We sought the strain along [0001] under uniaxial stress at which the volume per atom of SiO2 (P6_3/mmc) reaches 16.250 Å³, within 0.010 Å³, using non-SCC DFTB calculations in DFTB+ 25.1. Only the settings -0.8, 0, +0.8 and +1.6 % are accessible in the present set of runs.

We started at 0 %, which gives 16.215 Å³. At this stage the result was too low. It is known that stretching a crystal usually gives it more volume, so +0.8 % was chosen next, giving 16.271 Å³. Neither 0 % nor +0.8 %, which are neighbouring settings, gives a result within the tolerance, although the target of 16.250 Å³ lies between their values. The closest result is that of +0.8 %, namely 16.271 Å³. A linear estimate between the two points gives about +0.50 %.